Calculations with PBE in VASP 6.6.1 are used to find at which biaxial strain in the (110) plane the strain normal to the plane of NbP (I4_1md) comes to 0.64 %, within 0.10 %. The choice of setting is limited to -3, -1.5, +1.5 and +3 %.

We start at +3 %. The result is −1.22 %. The current result is too low. It is known that a crystal that is stretched in a plane usually gets thinner across it. This points to +1.5 %, which gives −0.62 %. From a straight line through the last two points, the target lies at about −1.7 %. The run at −1.5 % gives 0.67 %. This value is within the tolerance of the target. The search took three runs in total.

Table of all runs, in the order carried out:

| strain (%) | normal strain (%) |
|---|---|
| 3 | −1.22 |
| 1.5 | −0.62 |
| −1.5 | 0.67 |